At which pressure does the volume per atom of ZrO2 (P4_2/nmc) come to 10.69 Å³, within 0.02 Å³? This is determined here with PBEsol calculations carried out in Quantum ESPRESSO. It should be kept in mind that the runs are restricted to the settings 0, 2.5, 5 and 7.5 GPa.

The search begins at 0 GPa, where the result is 11.09 Å³. So far the value is too high. Since pressure lowers the volume per atom, the next setting should lie on the side that corrects this, and 2.5 GPa was chosen. It gave 10.95 Å³.

The last two runs define a straight line that crosses the target at about 7.1 GPa. Of the available settings, 7.5 GPa is closest, and it yields 10.69 Å³. With this result the target of 10.69 Å³ is met within the tolerance, and the search ends.

All runs described in this section appear in the following table, listed in the sequence in which they were made.

| pressure (GPa) | volume per atom (Å³) |
|---|---|
| 0 | 11.09 |
| 2.5 | 10.95 |
| 7.5 | 10.69 |